The aim is to identify, among 14 crystals that contain oxygen, one with a volume per atom of 11.297 Å³ within 0.400 Å³, and to this end the candidates are calculated one at a time with r2SCAN in VASP. Each candidate's mean atomic mass is available beforehand and is given in the following table.

| candidate | mean atomic mass (u) |
|---|---|
| Y4As2O3 (P-6m2) | 61.50 |
| WMoS3O (Imma) | 65.33 |
| Sr2TaRuO6 (P4/mmm) | 55.33 |
| BaCa2Ti3O9 (Cmmm) | 33.67 |
| Mn3MoO6 (R-3) | 35.68 |
| V2O5 (C2/c) | 25.98 |
| GeFe2O4 (spinel) | 35.47 |
| Sc3Zn2AlO8 (R-3m) | 30.04 |
| Ca2NbBiO6 (Amm2) | 47.80 |
| ZnCuSn4O10 (Amm2) | 47.73 |
| BaSrAs2O6 (Cm) | 47.08 |
| KGeAsO (R3m) | 50.66 |
| Ti3Cd2O8 (R-3m) | 38.19 |
| Be4TeO7 (F-43m) | 22.97 |

Earlier results for crystals that contain oxygen show that those with a higher mean atomic mass mostly have a larger volume per atom, and this trend guides the choice of candidates. The search opens with ZnCuSn4O10, for which the volume per atom comes to 13.111 Å³. Since this is too high, a crystal with a lower mean atomic mass is taken next: Ti3Cd2O8, with a mean atomic mass of 38.19 u, which gives 12.807 Å³. Because the value exceeds the target, GeFe2O4 is tried next, since its mean atomic mass of 35.47 u is lower. It returns 10.534 Å³. Drawing a straight line through the two most recent results places the target near a mean atomic mass of 36.38 u, so Mn3MoO6, the closest of those left at 35.68 u, is calculated next and yields 11.561 Å³. With this result, the crystal in question is identified as the one that was sought, after four runs in total.